I want to find the share of Nb replaced by Mo at which Ta2Nb3WC3N3 (P31m) has a maximum zone-centre vibration frequency of 704.07 cm⁻¹, within 0.80 cm⁻¹. For this I use PET-OMat-S in UPET. The runs I have available cover 0, 33.3, 66.7 and 100 % and nothing in between.

I begin at 100 %, which gives 690.85 cm⁻¹. My first run used a setting at one end of the range, and the value came out too low. That leaves settings on one side only, so I try 33.3 % next, which gives 703.60 cm⁻¹. This is near enough to 704.07 cm⁻¹, and the search is finished.